This search looks for the share of Ti replaced by Hf that brings the distance to the site's neighbours of Ti3Au (Pm-3n) to 2.951 Å within 0.008 Å. All runs use PET-OMAD-S in UPET. Runs are possible at 0, 4.17, 8.33 and 16.67 % only, so the answer has to be one of these settings.

The first run, at 4.17 %, gives 2.968 Å. The result lies above the target. To find out which way to move, the next run is made at 16.67 %, which gives 2.976 Å. The wrong direction was taken, so 0 %, on the other side, is tried next. It yields 2.928 Å. Between 0 % and 4.17 %, two neighbouring settings, the result passes through 2.951 Å, but neither one lies within the tolerance. The nearest result is 2.968 Å for 4.17 %. A straight line between them would reach the target at roughly 2.4 %.

The table that follows gives every run in the sequence in which it was carried out.

| share replaced (%) | mean distance to neighbours (Å) |
|---|---|
| 4.17 | 2.968 |
| 16.67 | 2.976 |
| 0 | 2.928 |